Aim: the biaxial strain in the (110) plane that brings the band gap of TeSe2 (P4_32_12) to 0.606 eV, within 0.008 eV. Method: PBE in VASP. The set of settings I can compute is fixed to -1, 0, +1 and +2 %, and no other setting can be checked.

Run 1 is at 0 %. It gives 0.526 eV. The result falls short of the target. To see which way to move, I make a second run at +1 %, which gives 0.561 eV.

The linear estimate from the last two runs is about +2.3 %. The closest setting is +2 %. It gives 0.600 eV. This is within the tolerance, so I stop here.

I list the complete sequence of runs below, in the order in which I performed them.

```
strain (%),band gap (eV)
0,0.526
1,0.561
2,0.600
```